The search concerned CsF (rock salt): at which share of Cs replaced by K would its lattice parameter a be 5.436 Å, within 0.050 Å? It was carried out with PBEsol in VASP 6.6.1. Only the settings 0, 25, 50, 75 and 100 % were open to calculation.

Starting at 100 %, the calculation gave 5.309 Å.

A value that was too low came from the first run, which had used the outermost setting. This left settings on a single side, and the run with 75 % that came next gave 5.537 Å. The search ended without success. Between the neighbouring settings 75 % and 100 % the result crossed the target of 5.436 Å, but both values lay outside the tolerance. The nearer of the two was 75 %, at 5.537 Å, and a straight line between them gave about 86 % for the target.